For Hf2Ti3N5 (Immm), the biaxial strain in the (001) plane is sought that yields a volume per atom of 10.52 Å³, with a tolerance of 0.02 Å³. Answers are obtained from r2SCAN calculations carried out with VASP. The set of settings at which runs were possible comprises -1.6, -0.8, 0, +0.8 and +1.6 % and no others.

The first run, at -1.6 %, gives 10.19 Å³.

The value obtained so far is too low. Since stretching a crystal usually gives it more volume, the next run used -0.8 %, which gave 10.30 Å³.

A straight line through the last two runs reaches the target at approximately +0.80 %. The nearest available setting, +0.8 %, gives 10.52 Å³.

This falls within the tolerance, and the search is accordingly concluded.